Task: which of 12 crystals that contain cerium has a volume per atom of 16.0 Å³, within 0.4 Å³? We calculate the volume per atom with MACE-MPA-0 in MACE, one candidate at a time. Below is the mean atomic mass of each candidate. These values are already known.

```json
[
  {"candidate": "CeNiSi2 (Cmcm)", "mean atomic mass (u)": 63.7},
  {"candidate": "CeRuPO (P4/nmm)", "mean atomic mass (u)": 72.0},
  {"candidate": "Ce3HfO8 (P4/mmm)", "mean atomic mass (u)": 60.6},
  {"candidate": "Ce2TiAlO6 (P4/mmm)", "mean atomic mass (u)": 45.1},
  {"candidate": "CeCo2SiGe (I4mm)", "mean atomic mass (u)": 71.7},
  {"candidate": "CeCu2SiGe (I4mm)", "mean atomic mass (u)": 73.6},
  {"candidate": "Ce4Cu2AuPd (Pmmm)", "mean atomic mass (u)": 123.9},
  {"candidate": "CeCO (C2/m)", "mean atomic mass (u)": 56.0},
  {"candidate": "LaCeTeO2 (I4mm)", "mean atomic mass (u)": 87.7},
  {"candidate": "CeGd2O3 (I-4m2)", "mean atomic mass (u)": 83.8},
  {"candidate": "CeAsO4 (I4_1/a)", "mean atomic mass (u)": 46.5},
  {"candidate": "CeLu2H9 (P-3m1)", "mean atomic mass (u)": 41.6}
]
```

Among crystals that contain cerium, the volume per atom is mostly larger where the mean atomic mass is higher. This is known from earlier results. We choose candidates with it in mind. Candidate 1 is CeAsO4. We get a volume per atom of 13.3 Å³. The result is too low, so we go to a higher mean atomic mass. The next candidate is Ce3HfO8 (mean atomic mass 60.6 u). We get 12.9 Å³. With Ce3HfO8, we are further from the target than before. The rule of thumb is not exact, and the mean atomic mass is not the whole story. We continue. We are below the target. Next is CeCu2SiGe, with a higher mean atomic mass of 73.6 u. Its result is 17.1 Å³. From the last two points, a straight line suggests a mean atomic mass near 70.2 u. We take CeCo2SiGe, which has 71.7 u. The result is 15.8 Å³. This is the crystal we were looking for.